# Screening of crystals that contain copper for a target maximum zone-centre phonon frequency without LO shift

A maximum zone-centre phonon frequency without LO shift of 289.9 cm⁻¹, within 10.0 cm⁻¹, is the target for a search among 9 crystals that contain copper. The calculations use LDA in the unnamed plane-wave code, one candidate after another. From earlier calculations, the candidates have the following values of mean nearest-neighbour distance:

| candidate | mean nearest-neighbour distance (Å) |
|---|---|
| Ti2CuIr (P2_1/m) | 2.517 |
| Ti2CuRu (P2_1/m) | 2.467 |
| ThCu2 (P6/mmm) | 2.651 |
| CuSnO2 (P4mm) | 1.980 |
| Al2CuRu (Cmmm) | 2.498 |
| GaCuO2 (P3m1) | 1.876 |
| NiCu (P4/mmm) | 2.436 |
| GaCuO2 (P6_3/mmc) | 1.855 |
| Cu4Pt (R-3m) | 2.490 |

Earlier results for crystals that contain copper show that those with a larger mean nearest-neighbour distance mostly have a lower maximum zone-centre phonon frequency without LO shift. This guides the choice among the candidates.

For the first candidate, GaCuO2 (P6_3/mmc), the maximum zone-centre phonon frequency without LO shift comes out as 777.7 cm⁻¹. Since the value lies above the target, ThCu2 is chosen next for its larger mean nearest-neighbour distance of 2.651 Å. It yields 202.7 cm⁻¹. A straight line through the last two results puts the target at a mean nearest-neighbour distance of about 2.530 Å. Of the crystals left, Ti2CuIr comes nearest (2.517 Å) and gives 292.6 cm⁻¹. This is the crystal that was looked for, and the search stops here.